Selecting one of the crystals that contain aluminium by its minimum direct gap

Which of the 8 crystals that contain aluminium has a minimum direct gap within 0.09 eV of 3.56 eV? I calculated the candidates in turn with PBE+D3(BJ), using VASP. Listed here is the volume per atom of each candidate, as obtained in earlier calculations.

\begin{tabular}{lrr}
\hline
candidate & structure & volume per atom (Å³) \\
\hline
Al2InAs3 & I-4m2 & 24.532 \\
GaAlP2 & P3m1 & 20.216 \\
AlGa2InTe4 & P3m1 & 31.312 \\
Al2SbPO8 & P222 & 14.971 \\
Al2AsP & R3m & 21.464 \\
AlCuSe2 & I-42d & 21.407 \\
ScAl2AsP2 & P-6m2 & 24.219 \\
Al2AsPO8 & P222 & 14.634 \\
\hline
\end{tabular}

The choice of the next candidate is guided by earlier results for crystals that contain aluminium, in which a larger volume per atom mostly coincided with a smaller minimum direct gap.

Starting with ScAl2AsP2, the result is 0.62 eV. Since the result is below the target, I chose a crystal with a smaller volume per atom, namely Al2AsPO8 (14.634 Å³), which gave 3.60 eV. This is the crystal in question, and the search ends after two runs.